For NbInS2O2 (P2_1), the biaxial strain in the (001) plane is varied until the density comes within 0.01 g/cm³ of 5.47 g/cm³. All runs use PBEsol in VASP 6.6.1. The choice of setting is limited to -1.6, -0.8, 0, +0.8 and +1.6 %.

Starting at 0 % gives a value of 5.34 g/cm³.
So far the result is too low. Since stretching a crystal usually lowers its density, the search moves to -1.6 %. The value there is 5.47 g/cm³.
That is within the allowed distance from 5.47 g/cm³. The search is complete.